### A prescribed volume per atom for LaAlGe (I4_1md) and the pressure required to reach it

For LaAlGe (I4_1md), the pressure is sought at which the volume per atom amounts to 23.47 Å³, with a tolerance of 0.03 Å³. Calculations with PET-OMat-S in UPET 0.3.1 serve to find it. The settings open to calculation are restricted to 0, 0.5, 1 and 1.5 GPa.

A value of 23.67 Å³ results from the first run, at 0 GPa.

The value obtained so far is too high. Since pressure lowers the volume per atom, the next run is made at 0.5 GPa, which gives 23.49 Å³. With this result the target of 23.47 Å³ is reached within the tolerance, and the search is ended.